Finding the biaxial strain in the (001) plane at which Zr2HfTiO8 (P2/m) reaches a target density

This search varies the biaxial strain in the (001) plane for Zr2HfTiO8 (P2/m) until its density comes within 0.01 g/cm³ of 6.12 g/cm³. Each run uses PBEsol in the unnamed code. Runs are possible only at -1, 0, +1 and +2 %.

The first run, at 0 %, gives 6.17 g/cm³.

With the value too high, the search turns to +1 %, because stretching a crystal usually lowers its density. The run gives 6.12 g/cm³. This meets the target of 6.12 g/cm³ within the tolerance, and the search stops.